This exercise looks for a band gap of 2.822 eV, within 0.200 eV, among 12 crystals that contain lanthanum. Candidates are run one after the other with r2SCAN in VASP.

Known values of the formation energy from earlier calculations are given for all candidates in the table below.

| candidate | formation energy (eV/atom) |
|---|---|
| KLaRu2O6 (P4/mmm) | -1.99 |
| LaMg2Zn2 (I4/mmm) | -0.27 |
| LaSbO3 (R3m) | -2.60 |
| La4ZrSi2O12 (R-3) | -3.52 |
| LaAlO3 (cubic perovskite) | -3.68 |
| LaYCu2Sb4 (P4mm) | -0.77 |
| La2Pt2SiGe (Pmm2) | -1.25 |
| La2AlBiO6 (C2/m) | -2.96 |
| LaLuAl2O6 (R32) | -3.62 |
| La2Y2Sc2O9 (P3m1) | -3.71 |
| NaLaZr2O6 (Fm-3m) | -3.39 |
| LaAl2FeO6 (P4/mmm) | -2.73 |

For crystals that contain lanthanum, earlier results link a higher formation energy to a smaller band gap in most cases. The choice of candidates follows this rule.

For NaLaZr2O6, the first candidate, the calculation gives 3.138 eV.

We need a lower value and therefore a higher formation energy. The next candidate, LaAl2FeO6 (-2.73 eV/atom), yields 0.000 eV.

The value is too low. La2AlBiO6, with a lower formation energy of -2.96 eV/atom, comes next and gives 2.756 eV.

This crystal meets the target of 2.822 eV, and the search stops here.